# Search over share of Ni replaced by Co for a set lattice parameter b in Ni3Cu (R-3m)

Runs with EAM in LAMMPS 22 Jul 2025 are used to pin down the share of Ni replaced by Co at which the lattice parameter b of Ni3Cu (R-3m) equals 2.504 Å, to within 0.001 Å. Worth bearing in mind that runs are limited to 0, 16.7, 66.7 and 83.3 %.

At 83.3 % the calculation returns 2.514 Å. Value too high on the first run, at the limit of the range. With only one side left to try, 16.7 % is the obvious next step. It returns 2.504 Å. That is within the tolerance of the target, so the search stops here after two runs.